Finding the shear strain between [001] and [110] at which the minimum direct gap of GaP (zinc blende) is 2.668 eV, within 0.010 eV, took several HSE06 calculations in VASP 6.6.1, which I describe below. The geometries come from an earlier relaxation with r2SCAN, not from these calculations. Runs are possible only at 0, +1.5, +3 and +4.5 %, so that is the set of settings to choose from.

I started at 0 % and got 2.826 eV. Because the run at the end of the range already gave too high a value, the remaining candidates all lay on one side of it. Of those, +1.5 % was next, and it gave 2.757 eV. A straight line through the last two runs reaches the target at about +3.4 %, and the nearest setting available is +3 %, which gave 2.667 eV. Since this lies within the tolerance, the search was complete after three runs.